Which of 14 crystals of space group P-4m2 that contain carbon has a density of states near the Fermi level of 0.532 states/eV per atom, within 0.020 states/eV per atom? The density of states near the Fermi level is calculated with PBE in GPAW, one candidate at a time.

For each candidate, the volume per atom comes from earlier calculations. They are listed below.

| candidate | volume per atom (Å³) |
|---|---|
| GeSnPbC | 24.0 |
| Pb3C | 28.3 |
| TaSiC2 | 12.5 |
| Si3C | 14.9 |
| GeSn2C | 22.5 |
| Ta2GeC | 19.0 |
| VWC2 | 12.3 |
| PbC3 | 12.2 |
| Si2GeC | 15.4 |
| MoSiC2 | 11.9 |
| WSiC2 | 12.0 |
| TiWC2 | 13.0 |
| SiGe2C | 16.9 |
| NbSiC2 | 12.5 |

Past calculations on crystals of space group P-4m2 that contain carbon point to a trend. A larger volume per atom mostly comes with a lower density of states near the Fermi level. This guides the choice of candidates.

The first candidate is WSiC2. Its density of states near the Fermi level comes out at 0.689 states/eV per atom. This is above the target. A candidate with a larger volume per atom should help, and Si2GeC has one, at 15.4 Å³. Its result is 0.195 states/eV per atom. The last two results define a straight line. It reaches the target at a volume per atom of roughly 13.1 Å³. TiWC2, at 13.0 Å³, is the nearest candidate left, and it gives 0.453 states/eV per atom. Drawing a straight line through the last two results suggests a volume per atom of about 12.3 Å³. Next is VWC2, which comes nearest with 12.3 Å³. It returns 0.643 states/eV per atom. The result is too high. The next pick is TaSiC2, with a larger volume per atom of 12.5 Å³. It returns 0.529 states/eV per atom. It lies within the tolerance, so this is the crystal that was sought. The search took five runs.